In this section, the biaxial strain in the (001) plane was sought at which the band gap of YBiSbBrO4 (I4/mmm) reached 0.77 eV to within 0.01 eV. The runs were made with PBEsol in the unnamed code. No settings other than -0.75, 0, +0.75 and +1.5 % could be used for the runs.

A first run was made at 0 %. It gave 0.86 eV. The value was too high. Since one run alone did not indicate the direction, a second one followed at +1.5 %, giving 0.68 eV.

The last two runs, joined by a straight line, pointed to about +0.75 %. The next run was therefore made at +0.75 %, the nearest setting available, and gave 0.77 eV. The result was therefore close enough to the target of 0.77 eV, and no further runs were made.